The objective was a bulk modulus of 38.77 GPa, within 6.00 GPa, from one of 12 crystals that contain hafnium. Candidates were calculated one after another in SevenNet 0.13.0 with SevenNet-l3i5+D3(BJ).

Previously calculated formation energies of the candidates are listed below.

```
candidate	formation energy (eV/atom)
ZrHfTiSnO8 (P2)	-2.886
Y2HfTiO7 (Cm)	-3.442
HfSn2Se5S (Cm)	-0.732
Ba2Hf7S16 (R-3)	-1.752
Hf2Se3S (P-3m1)	-1.428
HfIn2SiO7 (Cm)	-2.431
Hf2SnS6 (C2/m)	-1.305
Ca2HfSnO6 (P2_1/c)	-2.946
Hf2GeSnO8 (Immm)	-2.628
ZrHf3N4Cl4 (Cm)	-1.991
ZrHfCl8 (P2)	-1.930
SrHf2PbO6 (Pmm2)	-3.043
```

Among crystals that contain hafnium, earlier data showed formation energy and bulk modulus mostly moving in opposite directions: a higher formation energy usually meant a lower bulk modulus. Candidates were picked accordingly. The first candidate was ZrHfTiSnO8, with a bulk modulus of 174.29 GPa. The value was above the target. Hf2SnS6 followed, with a higher formation energy of -1.305 eV/atom, and yielded 43.06 GPa. This crystal matched the requirement, and the search ended after two runs.